I used HSE06 in VASP 6.6.1 to find which of 14 crystals that contain gallium reaches a band gap of 0.6 eV. The tolerance was 0.1 eV, and each run covered one candidate. The crystal structures had been relaxed beforehand with PBE+D3(BJ), a different method from the one used here. The mean atomic mass is already known for each candidate. Here it is:

```
candidate    structure  mean atomic mass (u)
GaSe         NiAs type                  74.3
GaInTeSe            Pm                  97.8
GaCuBr4           P2/m                  75.5
GaSe               R3m                  74.3
AlGaBAs3        P6_3mc                  55.4
Ga2Au2TeSe3       P3m1                 112.2
GaInTeSe          P3m1                  97.8
GaS               R-3m                  50.9
Ga8Te2Se5S          Pm                  77.5
GaAuSeS          P-6m2                  94.4
LiGaS2           P-4m2                  35.2
Ga2TeSe            R3m                  86.5
Ga3InSe4          P3m1                  80.0
GaInTe2          P-3m1                 109.9
```

Among crystals that contain gallium, a higher mean atomic mass mostly goes with a smaller band gap. That is what earlier results show. It guided my choice here.

LiGaS2 came first. Its band gap is 2.5 eV. The result is above the target. I moved to a crystal with a higher mean atomic mass, Ga2TeSe with 86.5 u. It comes out at 1.0 eV. Too high, so I picked GaInTeSe (P3m1), whose mean atomic mass is higher at 97.8 u. Its result is 0.8 eV. A straight line through the last two points suggests a mean atomic mass of about 109.1 u. So I took GaInTe2, at 109.9 u, the closest remaining match. That gives 0.6 eV. This is the one. The search among the crystals stops here.